# Search among crystals that contain nickel by density

Among 9 crystals that contain nickel, the aim is a density of 8.84 g/cm³ within 0.08 g/cm³. Candidates are calculated one after another with PBEsol in the unnamed code. Below, each candidate appears with its known mean atomic mass.

```
candidate     structure  mean atomic mass (u)
Co3Ni4Cu3          P3m1                    60
ZnFe2Ni3         P4/mmm                    59
Ni3Ge        Cu3Au type                    62
CoNi2Cu2            R3m                    61
Co3NiSi4             R3                    43
CoNiPt4          P4/mmm                   150
FeNi             P4/mmm                    57
Fe2Co3Ni2Pd        Pmmm                    64
Mn3AlNi4          Im-3m                    53
```

Guiding the choice is a trend seen in earlier results for crystals that contain nickel: a higher mean atomic mass mostly goes with a higher density.

1. The first candidate is Co3Ni4Cu3, with a density of 9.38 g/cm³.
2. For Mn3AlNi4, chosen for its lower mean atomic mass of 53 u after a result that was too high, the calculation gives 7.52 g/cm³.
3. Since the result is too low, the next candidate has a higher mean atomic mass. ZnFe2Ni3, with 59 u, gives 8.88 g/cm³.

That is close enough to 8.84 g/cm³, so the search stops after three runs.